Goal: find, among 13 crystals of two elements, a crystal whose maximum zone-centre phonon frequency without LO shift is 870 cm⁻¹ give or take 20 cm⁻¹. Method: PBE+D3(BJ), code: Quantum ESPRESSO 7.5, one crystal per run. Earlier calculations give the mean nearest-neighbour distance for each candidate, as listed below.

| candidate | structure | mean nearest-neighbour distance (Å) |
|---|---|---|
| InTe | R3m | 2.82 |
| MgTe | zinc blende | 2.78 |
| AgI | P4/nmm | 2.89 |
| BaO2 | I4/mmm | 1.90 |
| BeCl2 | fluorite | 2.57 |
| MgO | P6_3/mmc | 2.01 |
| NaF | rock salt | 2.32 |
| LiHg | CsCl type | 2.81 |
| CdI2 | R-3m | 3.00 |
| SnO | Pmn2_1 | 2.16 |
| GaS | P-6m2 | 2.34 |
| CdCl2 | CdI2 type | 2.65 |
| BaCl2 | Pnma | 3.10 |

Earlier results for crystals of two elements show that those with a larger mean nearest-neighbour distance mostly have a lower maximum zone-centre phonon frequency without LO shift. We use this to guide the choice among the candidates. We start with BeCl2, which gives 227 cm⁻¹. Below target, so we go to BaO2, whose mean nearest-neighbour distance is smaller at 1.90 Å. Result: 882 cm⁻¹. This is within the tolerance, so the search ends with this crystal after two runs.